Objective: find the pressure at which the volume per atom of InS (I4/mmm) reaches 22.67 Å³ within 0.03 Å³. Each run is a PET-OMat-S calculation in UPET. Runs are available only at the following settings: 0, 0.5, 1 and 1.5 GPa.

At 0 GPa, the calculated value is 22.86 Å³. Because pressure lowers the volume per atom, and the value obtained so far is too high, the search moves to 1 GPa. This run gives 22.50 Å³. A straight line through the last two runs reaches the target at about 0.53 GPa. The nearest available setting is 0.5 GPa, which gives 22.67 Å³. This meets the target within the tolerance, which concludes the search.